Using the unnamed code with PBEsol, we determine the share of As replaced by N at which the density of AlGa2In3As6 (P3m1) comes to 5.2 g/cm³, allowing a tolerance of 0.1 g/cm³. Runs are limited to 0, 25, 50, 83.3 and 100 %, and no intermediate settings are available.

At 25 %, the starting point, the result is 5.4 g/cm³. This is too high, and a single run does not show which way to go, so a second run is made at 83.3 %. It gives 6.1 g/cm³.

From the last two runs, a linear estimate puts the target at roughly 8 %. The run at 0 %, the nearest available setting, gives 5.2 g/cm³. With this, the target of 5.2 g/cm³ is met within the tolerance, and the search stops here.